Using PET-OMat-S in UPET 0.3.1, runs on GeSn2N4 (I-42d) are made at several values of pressure until the lattice parameter c comes to 6.533 Å, within 0.030 Å. Calculations could be carried out only at the following settings: 0, 4, 8 and 16 GPa.

The series began at 0 GPa, with a result of 7.122 Å. It is known that pressure usually shortens the lattice parameters. As the present value is too high, the search moved to 4 GPa, which gave 7.041 Å. The change was in the right direction but insufficient, so the setting was moved further, to 8 GPa. It gave 6.667 Å. The target was approached but not reached. The next run was therefore made further along, at 16 GPa, and it gave 6.543 Å. This result falls within the accepted tolerance around the target of 6.533 Å. No further setting was tested.